Finding one of the crystals of the CsCl type with the wanted density

We have been working through 16 crystals of the CsCl type to find one with a density of 7.586 g/cm³, within 0.400 g/cm³, by calculating the density of each candidate in turn with PW91 in Quantum ESPRESSO 7.5.

The table below gives the mean atomic mass of each candidate, which was known before the search began.

\begin{tabular}{lr}
\hline
candidate & mean atomic mass (u) \\
\hline
LiAg & 57 \\
RuSi & 65 \\
InRh & 109 \\
InCu & 89 \\
InIr & 154 \\
InRu & 108 \\
CdAg & 110 \\
SrTl & 146 \\
MgAg & 66 \\
ScAg & 76 \\
MgAu & 111 \\
AuPt & 196 \\
AlRu & 64 \\
CaCd & 76 \\
ScRu & 73 \\
InPt & 155 \\
\hline
\end{tabular}

Among crystals of the CsCl type, a higher mean atomic mass has generally gone together with a higher density in earlier results, so the search was steered accordingly. The search opened with RuSi, which gave 8.445 g/cm³. Since the value lay above the target, the next candidate was LiAg, which has a lower mean atomic mass of 57 u, and its calculation returned 5.973 g/cm³. As that fell short of the target, AlRu followed, a crystal with a higher mean atomic mass (64 u), and it gave 7.846 g/cm³. With this result the sought crystal had been found, and no further candidates were examined.